### Tuning the density of PbTiO3 (P4mm) by biaxial strain in the (001) plane

At what biaxial strain in the (001) plane is the density of PbTiO3 (P4mm) equal to 7.648 g/cm³, within 0.010 g/cm³? We answer with r2SCAN runs in VASP. Runs are possible only at -2, -1, 0, +1 and +2 %.

A first run at +2 % yields 7.915 g/cm³. Result of the first run: too high, at the end of the range. Hence the search continues on the one remaining side, with +1 %, which gives 7.899 g/cm³. Not far enough yet. The next run, further along at -1 %, gives 7.706 g/cm³. A linear estimate gives about -1.6 %. The nearest setting that can be run is -2 %. It gives 7.644 g/cm³. Close enough to 7.648 g/cm³, within the tolerance. Done.

The complete sequence of runs is given in the table that follows.

<table>
<tr><th>strain (%)</th><th>density (g/cm³)</th></tr>
<tr><td>2</td><td>7.915</td></tr>
<tr><td>1</td><td>7.899</td></tr>
<tr><td>-1</td><td>7.706</td></tr>
<tr><td>-2</td><td>7.644</td></tr>
</table>